This entry searches 14 films with (110) faces for a surface energy of 0.61 J/m² within 0.10 J/m², calculating one candidate at a time by r2SCAN in VASP 6.6.1. The following table collects the mean nearest-neighbour distances of the candidates, taken from earlier calculations.

```json
[
  {"candidate": "AlSb(110)", "crystal structure": "zinc blende", "film": "4.4 Å", "mean nearest-neighbour distance (Å)": 2.615},
  {"candidate": "TiRu2Sn(110)", "crystal structure": "Heusler", "film": "4.4 Å", "mean nearest-neighbour distance (Å)": 2.499},
  {"candidate": "TaW(110)", "crystal structure": "Cmme", "film": "5.2 Å", "mean nearest-neighbour distance (Å)": 2.585},
  {"candidate": "TiNbCu2(110)", "crystal structure": "P4mm", "film": "8.8 Å", "mean nearest-neighbour distance (Å)": 2.562},
  {"candidate": "PtSn4(110)", "crystal structure": "Ccce", "film": "8.4 Å", "mean nearest-neighbour distance (Å)": 2.700},
  {"candidate": "MgTe2(110)", "crystal structure": "Pa-3", "film": "5.0 Å", "mean nearest-neighbour distance (Å)": 2.786},
  {"candidate": "Ba2YNbO6(110)", "crystal structure": "Fm-3m", "film": "6.0 Å", "mean nearest-neighbour distance (Å)": 2.112},
  {"candidate": "TiCoBi(110)", "crystal structure": "half-Heusler", "film": "10.5 Å", "mean nearest-neighbour distance (Å)": 2.474},
  {"candidate": "SrCl2(110)", "crystal structure": "fluorite", "film": "17.1 Å", "mean nearest-neighbour distance (Å)": 2.977},
  {"candidate": "BP(110)", "crystal structure": "zinc blende", "film": "4.8 Å", "mean nearest-neighbour distance (Å)": 1.922},
  {"candidate": "CdSnAs2(110)", "crystal structure": "I-42d", "film": "4.3 Å", "mean nearest-neighbour distance (Å)": 2.559},
  {"candidate": "HfSnO4(110)", "crystal structure": "I4_1md", "film": "7.3 Å", "mean nearest-neighbour distance (Å)": 1.998},
  {"candidate": "SrB6(110)", "crystal structure": "Pm-3m", "film": "11.8 Å", "mean nearest-neighbour distance (Å)": 1.875},
  {"candidate": "NbWGe4(110)", "crystal structure": "C2/m", "film": "12.4 Å", "mean nearest-neighbour distance (Å)": 2.663}
]
```

Among films with (110) faces, a larger mean nearest-neighbour distance has mostly gone with a lower surface energy in earlier results. I let this guide which candidate to try. BP(110) comes first and gives 2.14 J/m². The value exceeds the target. Next comes TiCoBi(110), with a larger mean nearest-neighbour distance of 2.474 Å, and it gives 1.55 J/m². Since the result lies above the target, I choose a candidate with a larger mean nearest-neighbour distance. It is PtSn4(110) (2.700 Å), and the result is 0.58 J/m². The search is complete after three runs, since this is the crystal sought.